At which biaxial strain in the (0001) plane does the volume per atom of ZnS (P6_3mc) come to 19.919 Å³, within 0.030 Å³? Calculations with Stillinger-Weber in LAMMPS 22 Jul 2025 answer this. Runs are available only at the following settings: 0, +1, +2 and +3 %.

The search starts at 0 %, which gives 19.748 Å³.

The value so far is too low. Since stretching a crystal usually gives it more volume, the next setting to try is +1 %, and it gives 19.916 Å³.

The result lies within the tolerance, and the search is finished.